### Tuning the band gap of Gd2SeO2 (P-3m1) by strain along [0001] under uniaxial stress

This search aimed to find the strain along [0001] under uniaxial stress that brings the band gap of Gd2SeO2 (P-3m1) to 1.858 eV, within 0.007 eV. All runs used PBE+U in VASP 6.6.1. The crystal structures had been relaxed with PBEsol before these calculations. Calculations could be set up at -0.75, 0, +0.75 and +1.5 % and at no other settings.

We started at 0 %, which gave 1.955 eV. Because the value was too high and one run gave no direction, we made a second run at +0.75 %. It came out at 1.906 eV. A straight line through the last two runs reached the target at about +1.48 %. The nearest available setting was +1.5 %, which gave 1.856 eV. This was within the tolerance, so the search ended after three runs.